At which biaxial strain in the (001) plane does the mean nearest-neighbour distance of BAs (zinc blende) reach 2.0928 Å, within 0.0007 Å? Calculations with SevenNet-l3i5 in SevenNet answer this. Calculations can be done at -0.5, 0, +0.5 and +1 % and at no other setting.

At +0.5 %, the first run gives 2.0906 Å. It is known that stretching a crystal usually moves its atoms apart. With the current value too low, the search continues at +1 %, which yields 2.0942 Å. No available setting meets the target. The target of 2.0928 Å falls between the results of the neighbours +0.5 % and +1 %, neither of which is close enough, and the nearer one is +1 % at 2.0942 Å. Linear interpolation places the target at about +0.81 %.